Target longitudinal speed of sound among crystals that contain sodium

Which of 11 crystals that contain sodium has a longitudinal speed of sound of 5.7 km/s within 0.1 km/s is determined by PBE calculations in VASP, one candidate at a time. Earlier calculations provide the mean nearest-neighbour distances below for the candidates.

```
candidate           mean nearest-neighbour distance (Å)
Na4VSbAs4 (I222)                                   2.66
Na2AlInSi4O12 (C2)                                 1.75
Na3P (P6_3/mmc)                                    2.89
BaNa2MgN2O8 (P-3)                                  1.67
Na4SeSO8 (F222)                                    1.81
CsRbNa4B2O6 (Pmm2)                                 1.90
NaBr (rock salt)                                   3.02
NaLi4Ag3S4 (P-43m)                                 2.61
Na4Br3F (Pm-3m)                                    2.91
Na4I3Cl (Pm-3m)                                    3.19
Na2CdGe (F-43m)                                    3.07
```

The choice is guided by earlier results for crystals that contain sodium: where the mean nearest-neighbour distance is larger, the longitudinal speed of sound is mostly lower. The search begins with NaLi4Ag3S4, at 4.3 km/s. This is too low, so a crystal with a smaller mean nearest-neighbour distance is next: CsRbNa4B2O6, at 1.90 Å. It gives 4.6 km/s. Since the value falls short of the target, BaNa2MgN2O8 follows, with a smaller mean nearest-neighbour distance (1.67 Å) and a result of 5.7 km/s. This is within tolerance of the target, 5.7 km/s, so this crystal is the one sought. The search took three runs.